A prescribed formation energy for Hf3TiTe8 (P2/m) and the share of Hf replaced by Zr required to reach it

The aim is to find the share of Hf replaced by Zr that brings the formation energy of Hf3TiTe8 (P2/m) to −0.8383 eV/atom, within 0.0030 eV/atom. This is done by a sequence of calculations with PBE+D3(BJ) in GPAW. The settings open to calculation are restricted to 0, 33.3, 66.7 and 100 %.

A value of −0.8201 eV/atom results from the first run, at 66.7 %. The result lies above the target, and one run does not indicate the direction of change. A second run is therefore made at 33.3 %, giving −0.8032 eV/atom. The last step went in the wrong direction, so the next run is made at 100 %, on the other side. It gives −0.8387 eV/atom. Since this falls within the tolerance, the search is complete, three runs having been made. By interpolation between the calculated points, exactly −0.8383 eV/atom would be obtained at about 99.3 %.